Among 10 point defects in crystals that contain phosphorus, which one reaches a maximum gap near the Fermi level of 0.367 eV within 0.030 eV? PBEsol calculations in GPAW test one candidate at a time. From earlier calculations, the candidates have the following values of distance to the site's neighbours:

```
candidate  crystal structure                                                              defect  mean distance to neighbours (Å)
B12AsP                   R3m                                           C-doped, cell of 56 atoms                            1.770
Li2FeP2S6               P312                                                            16.7% Te                            2.417
CdP2                  I4_122                                          In-doped, cell of 24 atoms                            2.653
CdGeP2                 I-42d                                                              25% In                            2.557
ZnGeP2                 I-42d                                          As-doped, cell of 32 atoms                            2.418
Al5AsP4                I-4m2                                          Ge-doped, cell of 30 atoms                            2.449
Al6As5P                   Pm                                          Zn-doped, cell of 24 atoms                            2.413
Al4As3P                 Pmm2  C-doped, −2.4% biaxial strain in the (001) plane, cell of 32 atoms                            1.989
AlIn2AsP2              I-4m2                                          Ge-doped, cell of 30 atoms                            2.573
Li2ZnCdP2                R3m  Al-doped, +2% biaxial strain in the (0001) plane, cell of 24 atoms                            2.483
```

Earlier results for point defects in crystals that contain phosphorus show that those with a larger distance to the site's neighbours mostly have a smaller maximum gap near the Fermi level. This guides the choice among the candidates. The first candidate is Ge-doped Al5AsP4, with a maximum gap near the Fermi level of 1.096 eV. The value is too high. With a larger distance to the site's neighbours of 2.653 Å, In-doped CdP2 is next and gives 0.368 eV. This crystal meets the target of 0.367 eV within the tolerance and is the one that was looked for.